The question was at which pressure the lattice parameter a of HfTi2CN2 (Immm) reached 3.066 Å, within 0.003 Å. We answered it with PBE calculations in VASP 6.6.1. The answer had to come from runs at 0, 4, 8, 12 and 16 GPa. Those were the only settings allowed.

We started at 0 GPa. The result was 3.096 Å. The current value was too high. The next step followed from the fact that pressure usually shortens the lattice parameters. We chose 4 GPa. It gave 3.081 Å. A linear estimate put the target at about 8.0 GPa. The next run used 8 GPa, the nearest setting. Result: 3.066 Å. The result was close enough to the target of 3.066 Å. The search ended after three runs.

The table shows each run in turn, from the first to the last.

```
pressure (GPa)  a (Å)
0               3.096
4               3.081
8               3.066
```